At what biaxial strain in the (0001) plane does ZnS (P6_3mc) get a volume per atom of 20.0 Å³, within 0.1 Å³? Calculations with r2SCAN in VASP answer that. As for the grid, it covers -1.5, 0, +1.5 and +3 % and nothing in between, since no other settings could be run.

I began at 0 % and got 19.6 Å³.
Here the physics helps: stretching a crystal usually gives it more volume. With the current value too low, the search moves to +1.5 %, giving 20.0 Å³.
That matches 20.0 Å³ within tolerance, so the search is done.